The question was which biaxial strain in the (0001) plane brings the maximum zone-centre phonon frequency without LO shift of GaIn3Se3S (P3m1) to 282 cm⁻¹, give or take 1 cm⁻¹. I answered it with PBE+D3(BJ) runs in VASP. The calculations can only be done at -1.6, -0.8, 0, +0.8 and +1.6 %, so those are the values to pick from.

The starting point was 0 %, which gave 277 cm⁻¹. That is too low. One run doesn't tell which way to go, so I ran a second one at -1.6 %. It gave 287 cm⁻¹. Drawing a straight line through the last two points gives about -0.80 %. The closest I could run was -0.8 %, which gave 282 cm⁻¹. This lies within the tolerance of the target. The search took three runs.